Searching crystals of space group I-4m2 for a given volume per atom

The runs below search 13 crystals of space group I-4m2 for one whose volume per atom is 19.260 Å³, allowing 0.700 Å³ either way. Each run covers one candidate and uses PET-OMAD-S in UPET.

The search uses the mean atomic mass of each candidate, already known and given in this table.

\begin{tabular}{lr}
\hline
candidate & mean atomic mass (u) \\
\hline
In5AsP2N2 & 73.90 \\
Cd5SeS4 & 76.93 \\
Zn2CdSe3 & 80.01 \\
Cu2AgCl3 & 56.89 \\
In2GeTe4 & 116.10 \\
GeBi2S4 & 88.40 \\
Zn5SeS4 & 53.41 \\
SrCuAgGe2 & 80.86 \\
AlGa2In2Sb5 & 100.49 \\
LiLaSb2O7 & 45.58 \\
Al2GaAsP2 & 43.43 \\
CdPb4Se5 & 133.61 \\
YAlIn2N4 & 50.19 \\
\hline
\end{tabular}

The choice of candidates is guided by earlier results for crystals of space group I-4m2. In these, a higher mean atomic mass has mostly come with a larger volume per atom.

Cu2AgCl3 is calculated first, with a result of 20.491 Å³.

To bring the result down, the search picks a crystal with a lower mean atomic mass: YAlIn2N4 (50.19 u). It gives 12.143 Å³.

A linear estimate from the last two results places the target near a mean atomic mass of 55.90 u. The closest remaining candidate is Zn5SeS4, at 53.41 u. It gives 19.817 Å³.

This crystal fits the search, and no further candidates are needed.